# Screening crystals of space group R-3m for a given band gap

Which of 14 crystals of space group R-3m has a band gap of 2.7 eV, within 0.2 eV? The band gap is calculated with evGW0@r2SCAN in VASP 6.6.1, one candidate at a time. Before these calculations, all structures had been relaxed with r2SCAN.

The following table gives the mean atomic mass of each candidate, known before the search.

| candidate | mean atomic mass (u) |
|---|---|
| AgGaS2 | 60.43 |
| GaAlN2 | 31.18 |
| ZnCN2 | 26.35 |
| YGaN2 | 46.66 |
| InAgS2 | 71.70 |
| GaInN2 | 53.14 |
| Zr3HfO8 | 48.35 |
| SrZrN2 | 51.71 |
| MgCN2 | 16.08 |
| ZrPbN2 | 81.61 |
| CaZrN2 | 39.83 |
| ScGaN2 | 35.67 |
| BaCN2 | 44.34 |
| CdCN2 | 38.11 |

The search is guided by earlier results for crystals of space group R-3m, in which a higher mean atomic mass mostly came with a smaller band gap.

The calculation for InAgS2 comes first and yields 2.2 eV. The result falls short of the target. Next comes AgGaS2, whose mean atomic mass is lower at 60.43 u. Result: 1.8 eV. Contrary to the rule of thumb, AgGaS2 lies further from the target. Factors other than the mean atomic mass play a part. The search goes on. Since the value is below the target, the search moves to a lower mean atomic mass. SrZrN2, at 51.71 u, yields 0.8 eV. SrZrN2 moved the value away from the target. The mean atomic mass is therefore not the only factor, and the search continues. Since the value is below the target, the search moves to a lower mean atomic mass. GaAlN2, at 31.18 u, yields 4.0 eV. Linear estimate from the last two results: a mean atomic mass of about 39.52 u. The closest remaining candidate is CaZrN2, at 39.83 u. Result: 1.3 eV. A straight line through the two latest results gives a mean atomic mass of about 35.34 u. ScGaN2 comes nearest with 35.67 u, and its result is 2.7 eV. With this result inside the tolerance, the crystal is identified and the search is complete after six runs.